I want the pressure that brings the basal-plane product of resistivity and mean free path of Ag (hcp) to 7.728 ×10⁻¹⁶ Ω m², within 0.010 ×10⁻¹⁶ Ω m², and I find it through PBEsol calculations in FLEUR. In this workflow I am limited to the settings 0, 1.5, 3 and 4.5 GPa.

At 0 GPa, the first calculation yields 7.932 ×10⁻¹⁶ Ω m². Because the first run, at the end of the range, gave a value that was too high, I could only move in one direction. I chose 1.5 GPa and obtained 7.875 ×10⁻¹⁶ Ω m². A straight line through the last two runs reaches the target at about 5.4 GPa. The nearest available setting is 4.5 GPa, which gives 7.727 ×10⁻¹⁶ Ω m². That is within the tolerance, so the search stops here.